# The shear strain between [100] and [010] at which Si11Ge (C2) reaches a target minimum direct gap

For Si11Ge (C2), we search for the shear strain between [100] and [010] at which the minimum direct gap equals 1.09 eV within 0.01 eV. All runs use HSE06@PBE in GPAW 26.7.0. All structures were relaxed with r2SCAN before these calculations. Only 0, +0.75, +1.5 and +2.25 % are available as settings for the runs.

At 0 %, the first calculation yields 1.23 eV. We start at the end of the available settings, and the value comes out too high. The remaining settings all lie on one side, so we take +0.75 % next and find 1.19 eV. The last two runs, joined by a straight line, reach the target near +2.62 %. The run at +2.25 %, the nearest setting, returns 1.08 eV. The result meets the target 1.09 eV within the tolerance, and we stop here after three runs.

All runs from the steps above appear below, in the order of calculation.

```
strain (%),minimum direct gap (eV)
0,1.23
0.75,1.19
2.25,1.08
```